Adjusting biaxial strain in the (0001) plane to reach a target minimum direct gap for ScAlGa2N4 (R3m)

Which biaxial strain in the (0001) plane gives ScAlGa2N4 (R3m) a minimum direct gap of 3.02 eV, within 0.01 eV? Each run is an mBJ calculation in VASP. All geometries come from a prior relaxation with PBE. Runs are limited to -0.8, 0, +0.8 and +1.6 %.

Run 1 at 0 % yields 2.96 eV. Too low. One run does not show which way to go, so a second run is made at +1.6 %: 3.07 eV.

From a linear estimate, the target lies at about +0.87 %. Running the nearest setting, +0.8 %: 3.02 eV. This is within the tolerance, so the search ends.